## Finding a crystal with a chosen minimum direct gap among crystals of space group I4/mcm

The goal is to find which of 9 crystals of space group I4/mcm has a minimum direct gap of 0.545 eV, within 0.090 eV. The minimum direct gap is calculated with PBEsol in FLEUR, one candidate at a time. The atomic positions and cells were relaxed with r2SCAN beforehand. The mean atomic mass is already known for every candidate. It is listed in the table below.

```
candidate	mean atomic mass (u)
ScAlO3	24
InTlSe2	119
TlBiSe2	143
AlInO3	38
InTlTe2	144
InTlS2	96
TlAgI2	142
SrZrO3	45
TlS	118
```

The choice of candidate follows earlier results. For crystals of space group I4/mcm, the minimum direct gap mostly falls as the mean atomic mass rises.

I started with InTlS2. The calculation gives 0.786 eV. The value lies above the target. A crystal with a higher mean atomic mass is therefore next. This is TlS, at 118 u. The result is 0.859 eV. The result for TlS moved away from the target, against the rule of thumb. So the mean atomic mass is not all that counts. The search continues. Since the value is too high, the search moves to a higher mean atomic mass. The next candidate is TlBiSe2, with 143 u. It gives 0.526 eV. This crystal meets the target. No further candidates need to be checked.